**Finding the share of S replaced by Se that gives TaCu3S4 (P-43m) the wanted band gap**

Goal: the share of S replaced by Se that brings the band gap of TaCu3S4 (P-43m) to 2.805 eV, within 0.020 eV. Each run is a calculation with HSE06 in VASP 6.6.1. Structural relaxation was done beforehand with PBEsol. Runs are possible only at the following settings: 0, 25, 50, 75 and 100 %.

The run at 50 % comes out at 2.631 eV.
The result lies below the target, and the direction is not yet known. A run at 25 % gives 2.809 eV.
The run at 25 %, with 2.809 eV, meets the target. Two runs were needed.
Between the runs, an interpolation puts the exact value of 2.805 eV at about 25.6 %.